We search 9 crystals that contain magnesium for one with a refractive index at 589 nm with excitons of 2.143, within 0.020, and calculate each candidate in turn with HSE06+BSE in VASP. We relax the crystal structures with HSE06 before these calculations.

The following table gives the energy of the first bright exciton of the candidates, taken from earlier calculations.

```json
[
  {"candidate": "Mg2C3", "structure": "Pnnm", "first bright exciton (eV)": 3.0},
  {"candidate": "MgWO4", "structure": "P2/c", "first bright exciton (eV)": 3.9},
  {"candidate": "MgTiO3", "structure": "R-3", "first bright exciton (eV)": 4.4},
  {"candidate": "MgCN2", "structure": "I-42d", "first bright exciton (eV)": 4.5},
  {"candidate": "MgO", "structure": "wurtzite", "first bright exciton (eV)": 4.5},
  {"candidate": "MgZrO3", "structure": "R-3", "first bright exciton (eV)": 5.2},
  {"candidate": "MgZr2O5", "structure": "Cmcm", "first bright exciton (eV)": 5.5},
  {"candidate": "MgHfO3", "structure": "R-3", "first bright exciton (eV)": 5.9},
  {"candidate": "Mg2HfTiO6", "structure": "R3", "first bright exciton (eV)": 4.5}
]
```

The choice of candidates follows earlier results for crystals that contain magnesium, in which those with a higher energy of the first bright exciton mostly show a lower refractive index at 589 nm with excitons.

1. We start with MgO, which gives 1.774.
2. This is too low, so we move to a crystal with a lower energy of the first bright exciton: MgWO4, with 3.9 eV. It gives 2.150.

That makes this crystal the one we want, and we stop here.